### Dependence of the formation energy of MgCdTe2 (I-42d) on share of Te replaced by Se

This entry determines the share of Te replaced by Se at which the formation energy of MgCdTe2 (I-42d) reaches −0.668 eV/atom, within 0.010 eV/atom, using PBEsol calculations in VASP 6.6.1. Calculations are available only at the following settings: 0, 25, 50, 75 and 100 %.

A first calculation at 50 % returns −0.727 eV/atom. The result falls short of the target. To find the direction, a second run follows at 75 % and yields −0.806 eV/atom. The last two runs, joined by a straight line, point to roughly 31 %. 25 % is the closest setting available and yields −0.663 eV/atom. The search is complete after three runs, since the result lies within the tolerance.